Matching a desired density within a set of crystals of space group Imma

We want to find, among 8 crystals of space group Imma, one whose density is 2.77 g/cm³ to within 0.20 g/cm³. Each candidate is calculated in turn with PBE+D3 in CP2K.

The mean atomic mass of each candidate is already known and is listed below.

```
candidate,mean atomic mass (u)
CaZn2,57
RbNa3F4,29
LaZn2,90
AlGaH6,13
Ag2IBr,106
NaBiSe2,97
LaAlO3,43
LaGaO3,51
```

Earlier results for crystals of space group Imma show that those with a higher mean atomic mass mostly have a higher density. This guides the choice of the next candidate.

The first candidate is LaAlO3, and its density comes out as 6.46 g/cm³.

The result is too high. Following the rule of thumb, we pick AlGaH6, which has a lower mean atomic mass of 13 u, and obtain 1.78 g/cm³.

The last two results, taken along a straight line, point to a mean atomic mass of about 19 u. Among those left, RbNa3F4 with 29 u is nearest, and it gives 2.89 g/cm³.

That settles the search: this crystal is the one that was looked for.